Finding a crystal with a given effective hole mass among single layers

Using r2SCAN in GPAW 26.7.0, we calculate the effective hole mass of 9 single layers one at a time until we find one that reaches 1.758 mₑ within 0.100 mₑ.

The following table summarises the band gap for all candidates, as obtained in earlier calculations.

| candidate | band gap (eV) |
|---|---|
| WMo3Se2S6 | 1.6 |
| Sc2Te3 | 1.0 |
| MgBr2 | 5.1 |
| BaIn2Te4 | 0.9 |
| YCl3 | 5.6 |
| GaGe2SbS5 | 0.6 |
| CaH2O2 | 4.5 |
| Hf3TeSeS4 | 1.2 |
| Ga8Se5S3 | 2.6 |

Since earlier results for single layers mostly pair a larger band gap with a larger effective hole mass, we can use the band gap to steer the search among these candidates. We start with Hf3TeSeS4, whose effective hole mass comes out as 0.264 mₑ. To raise the result, a candidate with a larger band gap is selected: CaH2O2 (4.5 eV), giving 1.365 mₑ. Since the value is too low, the search turns to a larger band gap, choosing MgBr2 (5.1 eV). It gives 1.379 mₑ. As the last result is too low, we pick YCl3, whose band gap of 5.6 eV is larger, and find 2.963 mₑ. So the search comes to an end without finding the crystal. If the guiding rule holds, its band gap ought to lie between 5.1 eV and 5.6 eV, and the results gathered so far agree with that, but no candidate we have not yet tried has a band gap in this range. The closest value we obtained was 1.379 mₑ, for MgBr2.